Setting the longitudinal speed of sound of YCu (CsCl type) through adjustment of the share of Cu replaced by Au

The aim is to find the share of Cu replaced by Au at which the longitudinal speed of sound of YCu (CsCl type) reaches 4.30 km/s, to within 0.04 km/s. This is answered with PET-OMAD-S calculations in UPET. The available runs are restricted to 0, 33.3, 66.7 and 100 %.

Run one is made at 33.3 % and gives 3.96 km/s.

Since the result falls short of the target and one run alone cannot indicate the direction, a second run at 100 % is made. This gives 3.56 km/s.

Reversing direction after a step the wrong way, a run at 0 % gives 4.32 km/s.

That lies within tolerance of the target of 4.30 km/s, and the search stops after three runs.

An interpolation between runs places the exact value of 4.30 km/s at around 1.9 %.